For RuSb2 (Pnnm), the question is which biaxial strain in the (001) plane brings the maximum zone-centre phonon frequency without LO shift to 258.8 cm⁻¹, within 3.0 cm⁻¹. This is answered by calculations with PET-MAD-S 1.6+D3(BJ) in UPET. Runs are limited to -2.4, -1.2, 0, +1.2 and +2.4 %, and no intermediate settings are available.

Starting at 0 %, we obtain 243.4 cm⁻¹.

As the result is too low and the direction of change is not yet known, a second calculation follows at +1.2 %. It yields 231.7 cm⁻¹.

A straight line through the last two runs reaches the target at about -1.6 %. The nearest available setting is -1.2 %, which gives 257.4 cm⁻¹.

The result is within the tolerance of the target value, so no further runs are needed.

The table below gives the complete set of runs described here, in chronological order.

| strain (%) | max. phonon at Γ, no LO shift (cm⁻¹) |
|---|---|
| 0 | 243.4 |
| 1.2 | 231.7 |
| -1.2 | 257.4 |